# Screening crystals that contain chromium by net spin moment per atom: a guide for beginners

Suppose we need a crystal with a net spin moment per atom of 0.778 μB, within 0.030 μB, and we have 14 crystals that contain chromium to choose from. The net spin moment per atom is calculated with PBEsol in VASP, one candidate at a time. The mean nearest-neighbour distance of each candidate is already known from earlier calculations, and the table below lists it.

```
candidate          structure  mean nearest-neighbour distance (Å)
NbCrSiC                  R3m                                 2.16
CrCo2Ge              Heusler                                 2.45
Sc2CrN2O2              P-6m2                                 2.02
CrFe2Si              Heusler                                 2.39
Sr2CrWO6               Fm-3m                                 2.11
Cr2FeO4                 Imma                                 1.95
CrNiBi2O6               P4mm                                 1.98
VCrCN                     Cm                                 2.00
CrS2                    Pa-3                                 2.33
TaCrWN3                 P3m1                                 2.12
Cr2CoNiO8               C2/m                                 1.71
CsCrBr3                 C2/m                                 2.80
CrFeCu4Ge2              R-3m                                 2.51
SrCrO3      cubic perovskite                                 2.05
```

Earlier results for crystals that contain chromium show that those with a larger mean nearest-neighbour distance mostly have a larger net spin moment per atom as well, and we can use this to guide our choice.

A first calculation for CrS2 gives 0.681 μB. That falls short of the target, so we move to a larger mean nearest-neighbour distance and calculate CrFe2Si (2.39 Å). The result is 0.497 μB. The result for CrFe2Si has moved away from the target, against our rule of thumb, which shows that the mean nearest-neighbour distance is not all that matters. We continue the search from here. Since the result is too low, the next candidate should have a larger mean nearest-neighbour distance. CrFeCu4Ge2, at 2.51 Å, gives 0.798 μB. Since this result falls within the tolerance, we have found the crystal that matches 0.778 μB, after three runs.